This search concerns AgCl (rock salt): which pressure brings its lattice parameter a to 5.447 Å, within 0.006 Å? Each run is a calculation with r2SCAN+D3(BJ) in GPAW. Runs may be made at 0, 1, 2 and 4 GPa. No other settings are possible.

Starting at 0 GPa, the result is 5.507 Å. It is known that pressure usually shortens the lattice parameters. With the current value too high, this points to 2 GPa as the next setting, which gives 5.447 Å. This agrees with the target of 5.447 Å within the tolerance. The search stops.